Goal: a density of 12.22 g/cm³ (within 0.10 g/cm³) for Mo (bcc), to be reached by adjusting the pressure. All runs used PBE in the unnamed plane-wave code. Only the settings -2, -1, 0, 3, 7, 15, 30, 50, 75 and 100 GPa were available for runs.

The series began at 30 GPa, with a result of 11.09 g/cm³. Since the value was too low and pressure raises the density, the setting was moved to 100 GPa. That run gave 12.79 g/cm³. From a straight line through the last two points, the target lay at about 76.5 GPa. At 75 GPa, the nearest available setting, the result was 12.24 g/cm³. That met the target within the tolerance. The search was closed after three runs.